For LaSnO (P4/nmm) I looked for the share of Sn replaced by Pb that gives a density of 8.3 g/cm³, accepting a deviation of up to 0.1 g/cm³. The calculations were done with HISS in the unnamed code. I can run the calculation at 0, 25, 50, 75 and 100 % and at no other setting.

The first run, at 25 %, gives 7.0 g/cm³. The result lies below the target. To see which way the value moves, I made a second run at 0 %. It comes out at 6.5 g/cm³.

The straight line through the last two results meets the target at about 90 %. At 100 %, the closest setting, the result is 8.3 g/cm³. This is close enough to the target of 8.3 g/cm³, and the search ends after three runs.